The aim was to find the biaxial strain in the (001) plane for which the band gap of MgAg2SiS4 (I-4) equals 2.938 eV to within 0.010 eV. To this end, HSE06@PBE calculations were run with GPAW. All structures had been relaxed previously, using PBEsol. Calculations can be performed only at the following settings: 0, +1.5, +3 and +4.5 %.

The search was started at +1.5 %. The result was 2.902 eV. With the value below the target and only one run available, a second point was required. At +4.5 %, 2.782 eV was obtained. According to a straight line through the last two runs, the target lies at about +0.6 %. The closest setting available, 0 %, gave 2.961 eV. No setting is found that meets the tolerance. The results for the neighbouring settings 0 % and +1.5 % enclose the target of 2.938 eV without reaching it closely enough. The best result, 2.961 eV, is recorded for 0 %. Linear interpolation gives about +0.6 % as the point where the target would be met.